Identifying a crystal with a set band gap among crystals of space group I-42d that contain nitrogen

The aim is a band gap of 2.732 eV (within 0.200 eV) among 14 crystals of space group I-42d that contain nitrogen. r2SCAN calculations in VASP 6.6.1 treat one candidate at a time. Prior to these calculations, the geometries were relaxed using PBEsol.

The table below lists the known mean atomic mass of every candidate.

\begin{tabular}{lr}
\hline
candidate & mean atomic mass (u) \\
\hline
HfSi2N4 & 41.53 \\
InAlN2 & 42.45 \\
CdCN2 & 38.11 \\
NaSbN2 & 43.19 \\
ZnCN2 & 26.35 \\
TiAlN2 & 25.72 \\
Ge2SiN4 & 32.77 \\
Si2GeN4 & 26.40 \\
NaPN2 & 20.49 \\
MgCN2 & 16.08 \\
YGaN2 & 46.66 \\
GaAlN2 & 31.18 \\
CaCN2 & 20.03 \\
GaInN2 & 53.14 \\
\hline
\end{tabular}

Among crystals of space group I-42d that contain nitrogen, a higher mean atomic mass has mostly gone with a smaller band gap in earlier results. The choice of candidates follows this trend. First in line is InAlN2, with a band gap of 1.851 eV. Next is CdCN2, whose mean atomic mass of 38.11 u is lower. Its result is 2.868 eV. This crystal is the one sought, and the search ends after two runs.